For Al2GaAs3 (I-4m2), the minimum direct gap depends on biaxial strain in the (110) plane. Which value gives 1.53 eV, within 0.02 eV? SCAN calculations in VASP decide. Each run must use one of the listed settings. These are 0, +1, +2 and +3 %.

First try: 0 %. This gives 1.62 eV. The first run used the setting at one end of the range. Its result was too high. Only settings on one side remain, so +1 % comes next. It gives 1.52 eV. This is within the tolerance. The search ends. Exactly 1.53 eV lies at about +0.90 %, interpolated between runs.